## Setting the volume per atom of GaFe3O6 (R3) by adjusting the biaxial strain in the (0001) plane

The aim is to find the biaxial strain in the (0001) plane at which the volume per atom of GaFe3O6 (R3) equals 10.218 Å³ to within 0.010 Å³. I use PBE calculations carried out with VASP. I could only run calculations at -1, -0.5, 0, +0.5 and +1 %, so the answer is restricted to these settings.

A first calculation at 0 % results in 10.164 Å³. At this point my result was too low. It is known that stretching a crystal usually gives it more volume, so the next setting I chose was +0.5 %, and it yielded 10.220 Å³. This is close enough to 10.218 Å³ to meet the tolerance, and I stopped there. I estimate by interpolation between the runs that 10.218 Å³ exactly is reached at about +0.482 %.